**The minimum direct gap as a selection criterion for crystals that contain hafnium**

This experiment searches 12 crystals that contain hafnium for a minimum direct gap of 2.0 eV, allowing 0.1 eV either way. Each candidate is calculated separately with PBE, using CP2K. The formation energy of each candidate is known from earlier calculations and is listed in the table below.

<table>
<tr><th>candidate</th><th>structure</th><th>formation energy (eV/atom)</th></tr>
<tr><td>LiYHf2O6</td><td>P4/mmm</td><td>−3.1680</td></tr>
<tr><td>HfTiW2N4O4</td><td>Cm</td><td>−1.7159</td></tr>
<tr><td>SrHfSnPbO6</td><td>P4/mmm</td><td>−2.3256</td></tr>
<tr><td>Zr3HfSe8</td><td>Pm</td><td>−1.3024</td></tr>
<tr><td>HfSi2GeO8</td><td>P3</td><td>−2.5398</td></tr>
<tr><td>ZrHfTi2O8</td><td>P2/m</td><td>−3.0832</td></tr>
<tr><td>ZrHf4O10</td><td>C2/m</td><td>−3.5054</td></tr>
<tr><td>Hf2GeN4</td><td>P2_1/m</td><td>−1.1002</td></tr>
<tr><td>Hf2SnO6</td><td>Immm</td><td>−2.7407</td></tr>
<tr><td>Hf2GeN4</td><td>I-42d</td><td>−1.0643</td></tr>
<tr><td>Hf3Sn3N8</td><td>P-6</td><td>−0.5953</td></tr>
<tr><td>Zr3HfO8</td><td>Pmm2</td><td>−3.4452</td></tr>
</table>

Earlier results for crystals that contain hafnium show that those with a higher formation energy mostly have a smaller minimum direct gap. This guides the choice of the next candidate. Candidate 1 is HfTiW2N4O4, giving 1.5 eV. The value is too low. We move to a lower formation energy and take HfSi2GeO8 (−2.5398 eV/atom), which gives 4.4 eV. The value is too high, so the search turns to a higher formation energy: SrHfSnPbO6, at −2.3256 eV/atom, gives 2.0 eV. This crystal is the one that was looked for, so the search ends here.